**Which crystal fits? A target density among crystals of three elements**

The task is to find a crystal among 12 crystals of three elements whose density is 6.832 g/cm³. A deviation of 0.200 g/cm³ is allowed. We calculate one candidate after another with PBE+D3(BJ) in VASP 6.6.1.

We already have the mean atomic mass of each candidate. The table shows these values.

| candidate | mean atomic mass (u) |
|---|---|
| CuSiN2 (P-6m2) | 30 |
| HfReSe4 (P2/m) | 113 |
| BiSbS3 (C2/m) | 85 |
| SiPbN2 (R3m) | 66 |
| Sb6Te8Se (Cm) | 122 |
| NbBiC2 (P3m1) | 81 |
| Zn2Ga2Te5 (P-3m1) | 101 |
| MgSnAs2 (R3m) | 73 |
| PtWS4 (C2/m) | 85 |
| Al8Se5S3 (P3m1) | 44 |
| W2TeSe3 (Pmn2_1) | 122 |
| MgHgS2 (P3m1) | 72 |

The choice is guided by earlier results for crystals of three elements. In those, the mean atomic mass and the density mostly increase together. A higher mean atomic mass therefore points to a higher density. We begin with MgSnAs2, which gives 4.432 g/cm³. Too low. We move to a higher mean atomic mass and choose HfReSe4 (113 u). The result is 9.026 g/cm³. By a straight line through the last two results, we need a mean atomic mass of about 94 u. Zn2Ga2Te5 has 101 u, the nearest value left. Its result is 6.854 g/cm³. This crystal meets the tolerance. The search ends after three runs.